Here is the search for a formation energy of -0.33 eV/atom, within 0.04 eV/atom, among 10 crystals that contain aluminium. Each candidate was calculated in turn with PET-OMat-S+D3(BJ) in UPET 0.3.1. Earlier calculations already give the mean nearest-neighbour distance of every candidate, listed below.

\begin{tabular}{lrr}
\hline
candidate & structure & mean nearest-neighbour distance (Å) \\
\hline
AlGa4In2N7 & Imm2 & 1.991 \\
InAlSb2 & P-4m2 & 2.717 \\
Al2Ga2InP5 & R3m & 2.371 \\
AlGaIn2AsP3 & Cm & 2.431 \\
ScAlInN3 & Imm2 & 2.125 \\
AlCl3 & C2/m & 2.329 \\
AlGaInSb3 & Pm & 2.686 \\
AlGaIn2P4 & P-4m2 & 2.418 \\
Al2AsP & Cm & 2.384 \\
Al2InP3 & P3m1 & 2.382 \\
\hline
\end{tabular}

To choose, I relied on what earlier results show for crystals that contain aluminium: where the mean nearest-neighbour distance is larger, the formation energy is mostly higher too.

I started with Al2InP3, which gave -0.42 eV/atom.

With the result too low, AlGaIn2P4 came next because of its larger mean nearest-neighbour distance (2.418 Å). It gave -0.33 eV/atom.

That matches the target of -0.33 eV/atom, so the search among the crystals ended here after two runs.